Finding the strain along [100] under uniaxial stress that gives CoAuGe2 (Pmn2_1) the volume per atom I want

Which strain along [100] under uniaxial stress brings the volume per atom of CoAuGe2 (Pmn2_1) to 15.99 Å³, within 0.01 Å³, can be answered with PET-OMat-S calculations in UPET, and that is what was done here. We can run the calculation at -4.5, -3, -1.5 and 0 % and at no other setting.

A first calculation at 0 % comes out at 16.02 Å³. At this point the result is too high. We know that stretching a crystal usually gives it more volume, so the search moves to -1.5 %, and that run gives 15.98 Å³. The result is within the tolerance, which ends the search after two runs. If the value is to be 15.99 Å³ exactly, interpolation between the runs gives about -1.12 %.